Target: a lattice parameter c of 9.003 Å for ZnTl2I4 (P2_1), tolerance 0.030 Å. Variable: share of I replaced by Cl. Calculations: PBE in GPAW. Calculations can be carried out for 0, 50, 75 and 100 % only, and at no other setting.

Run 1 at 50 %: 9.533 Å. This is above the target. One run does not show which direction to go, so a second run is made at 0 %. It gives 9.550 Å. The result moved away from the target, so the search reverses to 75 %, which gives 9.235 Å. Continuing in the same direction, the run at 100 % gives 9.006 Å. The result meets the target of 9.003 Å within tolerance. The search ends after four runs.